### Finding the biaxial strain in its plane that gives AlCl3 (single layer) a chosen mean nearest-neighbour distance

The biaxial strain in its plane is varied until the mean nearest-neighbour distance of AlCl3 (single layer), calculated with r2SCAN in GPAW 26.7.0, lies within 0.001 Å of 2.328 Å. The choice is limited to 0, +1, +2 and +3 %, since runs are possible only there.

At +1 %, the first run gives 2.335 Å.

0 % comes next and gives 2.328 Å. It was chosen because the value so far is too high and stretching a crystal usually moves its atoms apart.

The result is within the tolerance, and no further run is needed.